**Worked example: searching crystals of four elements for a target effective electron mass**

Here is a search problem. Which of these 8 crystals of four elements has an effective electron mass of 0.508 mₑ to within 0.010 mₑ? We answer it with FLEUR at the PBEsol level, one candidate after another.

For each candidate, the minimum direct gap is known from earlier calculations and is shown in the table.

| candidate | structure | minimum direct gap (eV) |
|---|---|---|
| NaLaTi2O6 | P4/mmm | 2.14 |
| Sc2AlGaN4 | P4/mmm | 0.71 |
| CsKMgTe2 | P-4m2 | 1.53 |
| AlGaAsP | P3m1 | 1.16 |
| HfGe2SnO6 | P4/mmm | 1.64 |
| BaZr2PbO6 | Pmm2 | 3.53 |
| AlIn2AsP2 | P3m1 | 0.63 |
| MgScSe2I | I-4m2 | 1.77 |

This trend holds for crystals of four elements in earlier results: a larger minimum direct gap mostly comes with a larger effective electron mass. It helps us decide which candidate to try.

Starting with NaLaTi2O6, we get 0.603 mₑ. Too high a result points to a smaller minimum direct gap, and CsKMgTe2, at 1.53 eV, is calculated next, yielding 0.248 mₑ. A straight line through the last two results puts the target at a minimum direct gap of about 1.98 eV. Of the remaining candidates, MgScSe2I comes nearest (1.77 eV), and it gives 0.587 mₑ. That's above the target. Next is HfGe2SnO6, whose minimum direct gap is smaller at 1.64 eV, and it gives 0.282 mₑ. At this point the exercise has a clear outcome. Following the rule, the wanted crystal should have a minimum direct gap from 1.64 eV to 1.77 eV, but no untried candidate lies in that interval. Of the crystals we did compute, MgScSe2I came nearest, with 0.587 mₑ. In all, the search took four runs.